For Si3Ge3N8 (C2) I look for the shear strain between [010] and [001] that brings the minimum direct gap to 4.807 eV, give or take 0.010 eV, using HSE06@PBE in GPAW. The structures were relaxed beforehand with LDA, not with the method used here. The settings available to me are 0, +1.5, +3 and +4.5 %, and no others.

Run 1, at 0 %, gives 4.852 eV. Result of the first run too high, and that run used the extreme setting at its end of the range. So I can only move one way. +1.5 % gives 4.811 eV. That is inside the tolerance, and I need no further runs.